This search concerns Hf5CuSn3 (P6_3/mcm) and its mean nearest-neighbour distance. The target is 2.748 Å, with a tolerance of 0.004 Å. The setting to vary is the pressure, and the runs use PBEsol in the unnamed plane-wave code. Calculations are available only at 0, 2, 4 and 8 GPa.

The search starts at 0 GPa. The result is 2.785 Å. The current value is too high. From physics, pressure usually brings the atoms closer together. The search therefore moves to 2 GPa. This run gives 2.773 Å.

A straight line through the two latest runs suggests about 6.2 GPa. The run is made at 8 GPa, the closest available setting. It gives 2.738 Å. The target falls between the runs at 2 GPa and 8 GPa. A run at 4 GPa, which lies in between, gives 2.760 Å. No available setting meets the target. The results for 4 GPa and 8 GPa lie on either side of 2.748 Å. Both miss the tolerance. The closest is 8 GPa, which gives 2.738 Å. Straight-line interpolation puts the target at about 6.2 GPa.